Determination of the strain along [100] under uniaxial stress that gives BaTiO3 (Amm2) a prescribed band gap

For BaTiO3 (Amm2), the strain along [100] under uniaxial stress is sought at which the band gap equals 3.490 eV, within 0.010 eV. Calculations with HSE06, carried out in VASP 6.6.1, provide the answer. These calculations start from structures that had been relaxed with PBE. Calculations can be performed only at the following settings: 0, +1.5, +3 and +4.5 %.

The first run, at +1.5 %, gives 3.640 eV. The value exceeds the target. One run alone does not indicate the direction of change, so a further run follows at +4.5 %, giving 3.497 eV. It agrees with the target of 3.490 eV within the tolerance, which concludes the search.